Tuning of HgCdSe2 (P-4m2) toward a target mean nearest-neighbour distance by means of the biaxial strain in the (001) plane

The aim is to identify the biaxial strain in the (001) plane for which the mean nearest-neighbour distance of HgCdSe2 (P-4m2) equals 2.649 Å to within 0.001 Å. This is addressed by calculations with VASP 6.6.1 at the PBEsol level. Only the settings -1, -0.5, 0, +0.5 and +1 % could be sampled in the runs.

Starting at 0 %, the calculation yields 2.645 Å.
The last value was found to be too low. This points to the side of +1 %, because stretching a crystal usually moves its atoms apart, and a value of 2.649 Å was obtained with that setting.
This is within the tolerance of the target, 2.649 Å, and the search was ended after two runs.